Which of 12 crystals that contain mercury has a volume per atom of 31.55 Å³, within 0.50 Å³? To answer this, the volume per atom is calculated for one candidate at a time with PET-OMAD-S in UPET 0.3.1.

Each candidate is listed below together with its mean atomic mass, which is already known.

```
candidate,mean atomic mass (u)
Hg2TeSe (P3m1),151.9
Cd6HgTe7 (R3m),126.3
KHgCl3 (cubic perovskite),69.2
Zn2Cd3HgSe6 (Cm),95.2
Hg5Te2Se3 (R3m),149.5
Mg2Zn3Hg3S8 (P3m1),68.9
Cu3Hg3P4 (P-43m),91.6
Zn4Cd2Hg2P4BrCl3 (Fmm2),74.9
ZnHgSnS4 (I-4),73.3
Hg6Sn2TeSe7 (Pm),132.6
BeHgS2 (R3m),68.4
Na2HgSnSe3S (Cm),79.3
```

The choice is guided by earlier results for crystals that contain mercury: within that group, those with a higher mean atomic mass mostly show a larger volume per atom.

1. For Mg2Zn3Hg3S8, the first candidate, the volume per atom comes out at 22.25 Å³.
2. Too low, so the search moves to a higher mean atomic mass. Hg6Sn2TeSe7, at 132.6 u, yields 24.18 Å³.
3. This is too low, so the next candidate has a higher mean atomic mass: Hg2TeSe, with 151.9 u. It gives 31.71 Å³.

This crystal matches the target within the tolerance and is the one sought.